At which pressure does the maximum zone-centre phonon frequency without LO shift of H11C23S2O2F5 (P-1) come to 3188.07 cm⁻¹, within 1.00 cm⁻¹? This is determined here with rVV10 calculations carried out in the unnamed plane-wave code. The calculations are possible at the settings 0, 0.5, 1, 1.5 and 2 GPa and at no others.

As a starting point, a run at 0 GPa yields 3180.44 cm⁻¹. With the first run at an extreme setting and its value too low, all remaining choices lay on one side. Of these, 1 GPa was taken next. Its result was 3193.79 cm⁻¹. A linear estimate from the last two points puts the target at roughly 0.57 GPa. The next run is therefore made at 0.5 GPa, the nearest available setting, and gives 3187.64 cm⁻¹. This result lies close enough to the target, so no further runs are needed.

The runs discussed so far are summarised in the table below, which keeps the order in which they were performed.

| pressure (GPa) | max. phonon at Γ, no LO shift (cm⁻¹) |
|---|---|
| 0 | 3180.44 |
| 1 | 3193.79 |
| 0.5 | 3187.64 |